We searched for the biaxial strain in the (11-20) plane that brought the density of NaTaN2 (R-3m) to 8.53 g/cm³, within 0.02 g/cm³, using PBEsol calculations in Quantum ESPRESSO. Runs were limited to -2.4, -1.6, -0.8 and 0 %, and the answer was sought among these settings only.

The first run, at 0 %, gave 8.18 g/cm³. So far the value had been too low. It is established that stretching a crystal usually lowers its density, so −0.8 % was chosen for the next run, and it gave 8.30 g/cm³. A straight line through the last two runs reached the target at about −2.33 %. The nearest available setting was −2.4 %, which gave 8.53 g/cm³. With this result inside the tolerance, the search was complete after three runs.